## Locating a wanted band gap among crystals that contain nitrogen

One candidate at a time, TPSS calculations in VASP give the band gap of 9 crystals that contain nitrogen, with the aim of reaching 3.427 eV within 0.100 eV. All structures used here had first been relaxed with PBE.

The mean atomic mass of each candidate is already known and is listed below.

\begin{tabular}{lrr}
\hline
candidate & structure & mean atomic mass (u) \\
\hline
In2AsN & Pmn2\_1 & 79.6 \\
Nb2Mo2CN3 & P3m1 & 54.0 \\
TiCdSbN & P3m1 & 74.0 \\
Sc4InN5 & I4/m & 36.5 \\
Si3N4 & P31c & 20.0 \\
VCr2N3 & R32 & 32.8 \\
La2TaNbN4 & P-6m2 & 76.0 \\
HfGeN2O & Cc & 59.0 \\
MgSiN2 & I-42d & 20.1 \\
\hline
\end{tabular}

Since earlier results for crystals that contain nitrogen show that those with a higher mean atomic mass mostly have a smaller band gap, the mean atomic mass of each candidate offered a guide to where its band gap would lie.

The first result is that of Nb2Mo2CN3: 0.000 eV. The result lies below the target. The next candidate therefore has a lower mean atomic mass: Si3N4, at 20.0 u, which gives 4.721 eV. A straight line through the last two results puts the target at a mean atomic mass of about 29.3 u. Of the candidates left, VCr2N3 comes nearest (32.8 u), and it gives 0.000 eV. The last two results, joined by a straight line, point to a mean atomic mass of about 23.5 u. Running MgSiN2 (20.1 u), the nearest remaining, gives 3.450 eV. This crystal is the one that was looked for, and the search ends after four runs.